We determine the biaxial strain in the (110) plane at which the in-plane stress of SiGe7 (P-43m) reaches -1.7 GPa within 0.4 GPa, using Tersoff calculations in LAMMPS. We considered exclusively the values -2, -1, +1 and +2 %.

The first run, at +2 %, gives 3.3 GPa. Physical reasoning sets the next step: more stretching needs more tensile stress. As the value is too high, the search continues at +1 % and obtains 1.7 GPa.

The linear estimate from the last two runs is about -1.1 %. At -1 %, nearest to it, the result is -1.9 GPa. Agreement with the target of -1.7 GPa is within the tolerance, which concludes the search after three runs.